Finding the share of N replaced by S that gives Al4GaInN6 (Cm) the wanted lattice parameter a

Using PBE in VASP, we looked for the share of N replaced by S at which the lattice parameter a of Al4GaInN6 (Cm) comes to 11.842 Å, allowing a deviation of 0.030 Å. The available runs are restricted to 0, 5.56, 8.33 and 16.67 %, and intermediate settings were not computed.

A first calculation at 5.56 % yields 12.006 Å.
As the result is too high and the direction is not yet known, a second run at 16.67 % followed, giving 12.403 Å.
From a straight line through the two latest points, the target should lie at about 1.0 %. The closest setting, 0 %, gives 11.833 Å.
With this the target of 11.842 Å is met within the tolerance, and the search is complete.